### Adjustment of biaxial strain in the (10-10) plane to obtain a prescribed strain normal to the plane for Si5Ge7 (P3m1)

For Si5Ge7 (P3m1), the biaxial strain in the (10-10) plane is varied until the strain normal to the plane comes within 0.10 % of 1.54 %, with each setting calculated in GPAW at the PBE level. Calculations can be performed only at -3, -1.5, +1.5 and +3 %.

Starting at -1.5 %, the first result is 0.72 %.
The value obtained so far is too low. Since a crystal that is stretched in a plane usually gets thinner across it, the next run is made with -3 %, which gives 1.56 %.
The target is thereby met within the tolerance, so no further runs are made.
The setting at which exactly 1.54 % would be reached is estimated at about -2.96 % by interpolating between the runs.